On the biaxial strain in the (100) plane required for a prescribed strain normal to the plane of La2ZnPd2Sn (Pc)

Calculations with PBEsol in the unnamed plane-wave code are used to find the biaxial strain in the (100) plane at which the strain normal to the plane of La2ZnPd2Sn (Pc) is -4.2 %, within 0.4 %. Calculations can be carried out only at -2.4, -1.2, +1.2 and +2.4 %.

The initial run is made at -2.4 % and yields 3.8 %.

The current value is too high. It is known that a crystal that is stretched in a plane usually gets thinner across it. The search therefore moves to +1.2 %, which yields -2.5 %.

The straight line through the two most recent results meets the target at roughly +2.2 %. At +2.4 %, the nearest setting that can be used, the calculation gives -4.5 %.

Since this is within the tolerance, the search terminates here, having required three runs.